Finding the biaxial strain in the (0001) plane at which MoSi2C3 (P3m1) reaches a target density

We look for the biaxial strain in the (0001) plane that brings the density of MoSi2C3 (P3m1) to 4.535 g/cm³ (tolerance 0.005 g/cm³), using PET-OMat-S in UPET. Runs are possible only at 0, +0.5, +1 and +1.5 %.

The first run, at 0 %, gives 4.632 g/cm³. With the value too high, the search turns to +1 %, because stretching a crystal usually lowers its density. The run gives 4.564 g/cm³. A straight line through the last two results puts the target at roughly +1.43 %. At +1.5 %, the nearest setting available, the value is 4.535 g/cm³. This lies within the tolerance, so the search ends after three runs.

The following table gives every run, in the order it was made.

```
strain (%)	density (g/cm³)
0	4.632
1	4.564
1.5	4.535
```